# Matching a chosen substitution energy among point defects in crystals that contain magnesium: a worked exercise

The task is to find, among 13 point defects in crystals that contain magnesium, a crystal with a substitution energy of 2.626 eV, within 0.100 eV. The substitution energy is computed for one candidate after another, using r2SCAN in VASP 6.6.1. The table lists the change in volume per atom of each candidate. These values come from earlier calculations.

```
candidate	crystal structure	defect	change in volume (%)
MgZnSe2	I-42d	In-doped, cell of 32 atoms	1.8
Mg4Te3Se	P-4m2	P-doped, cell of 32 atoms	-0.3
Mg2ZnO3	I4/mmm	P-doped, cell of 30 atoms	6.4
MgAgSb	half-Heusler	S-doped, cell of 24 atoms	-1.1
MgMoO4	P2/c	V-doped, cell of 24 atoms	-1.2
MgCuSn	half-Heusler	Li-doped, cell of 24 atoms	-0.7
Mg2InAgTe4	I-42m	Ge-doped, cell of 32 atoms	-0.5
MgHg2Te2S	P3m1	Sb-doped, cell of 24 atoms	3.7
Mg2AlIN2	I-4m2	Co-doped, cell of 30 atoms	-0.4
CaMg3	Fm-3m	Zn-doped, cell of 32 atoms	-1.7
MgZnTe2	P-4m2	Cl-doped, cell of 32 atoms	0.5
MgSc2S4	spinel	Ti-doped, cell of 28 atoms	-1.0
MgSe	wurtzite	S-doped, cell of 36 atoms	-0.8
```

Among point defects in crystals that contain magnesium, a larger change in volume per atom mostly goes with a higher substitution energy. This is known from earlier results. It helps us choose the next candidate.

The first candidate is Ge-doped Mg2InAgTe4. Its substitution energy comes out as 1.717 eV.

Too low. Next comes Cl-doped MgZnTe2, with a larger change in volume per atom of 0.5 %. It yields 0.610 eV.

With Cl-doped MgZnTe2, the search took a step backwards. The change in volume per atom is evidently not the only influence. We keep searching. We are below the target. We therefore move to a larger change in volume per atom. The candidate Sb-doped MgHg2Te2S has 3.7 % and gives 3.320 eV.

Too high. Next comes In-doped MgZnSe2, with a smaller change in volume per atom of 1.8 %. It yields 2.636 eV.

That is close enough to 2.626 eV. This crystal is our answer.